To find the pressure at which BN (P6_3/mmc) had a minimum direct gap of 4.87 eV, within 0.01 eV, a series of G0W0@PBE calculations was run in ABINIT. These calculations were based on structures that had earlier been relaxed with rev-vdW-DF2. The calculations were restricted to the settings 0, 0.5, 1 and 2 GPa, and no other values were accessible.

Starting at 1 GPa, the first result was 4.81 eV. Too low a value had been obtained, and with only one run the direction was unclear. At 0 GPa, the second run gave 4.95 eV.

A linear estimate from the last two runs put the target at about 0.57 GPa, so the next run was made at the nearest available setting, 0.5 GPa. It gave 4.87 eV. Since this fell within the tolerance, the search stopped after three runs.